In this section I look among 12 crystals of space group R3m for one whose maximum zone-centre phonon frequency without LO shift is 680.6 cm⁻¹, to within 20.0 cm⁻¹. Each candidate was calculated in turn with PBEsol, using Quantum ESPRESSO 7.5. Earlier calculations provide the bulk modulus of every candidate, and I collect them here.

```json
[
  {"candidate": "MgCdO2", "bulk modulus (GPa)": 107.8},
  {"candidate": "MgCdS2", "bulk modulus (GPa)": 59.2},
  {"candidate": "Al4PN3", "bulk modulus (GPa)": 148.1},
  {"candidate": "ZrGeC2", "bulk modulus (GPa)": 150.6},
  {"candidate": "MgCdSe2", "bulk modulus (GPa)": 49.4},
  {"candidate": "HfNbC", "bulk modulus (GPa)": 184.9},
  {"candidate": "CsBrO3", "bulk modulus (GPa)": 17.8},
  {"candidate": "GaHgSbSe", "bulk modulus (GPa)": 51.0},
  {"candidate": "ScInN2", "bulk modulus (GPa)": 142.1},
  {"candidate": "MgCdTe2", "bulk modulus (GPa)": 38.8},
  {"candidate": "ZrSiGe4N8", "bulk modulus (GPa)": 228.5},
  {"candidate": "ZnCdTeSe", "bulk modulus (GPa)": 48.6}
]
```

For crystals of space group R3m, previous results indicate that the maximum zone-centre phonon frequency without LO shift is mostly higher when the bulk modulus is higher. This tells me which candidate to take next. For MgCdTe2, the first candidate, I obtain 249.4 cm⁻¹. This is too low, so I turned to a crystal with a higher bulk modulus: ZrGeC2, whose bulk modulus is 150.6 GPa. It gives 690.7 cm⁻¹. That matches the target of 680.6 cm⁻¹, and the search among the crystals is complete.